Volume per atom of YScAl2In2N6 (P3m1) as a function of strain along [0001] under uniaxial stress

Target: a volume per atom of 11.253 Å³ (tolerance 0.005 Å³) for YScAl2In2N6 (P3m1), adjusted through the strain along [0001] under uniaxial stress. Method: PBEsol, VASP 6.6.1. Within this data set, the setting takes the values -0.5, 0, +0.5 and +1 % only.

The search starts at 0 %, with a result of 11.218 Å³.

Because stretching a crystal usually gives it more volume and the present value is too low, setting +1 % was taken next. It gave 11.287 Å³.

A straight line through the last two runs reaches the target at about +0.51 %. The nearest available setting is +0.5 %, which gives 11.252 Å³.

This is within the tolerance, and the search ends after three runs.

The runs described above are listed below in the order in which they were performed.

| strain (%) | volume per atom (Å³) |
|---|---|
| 0 | 11.218 |
| 1 | 11.287 |
| 0.5 | 11.252 |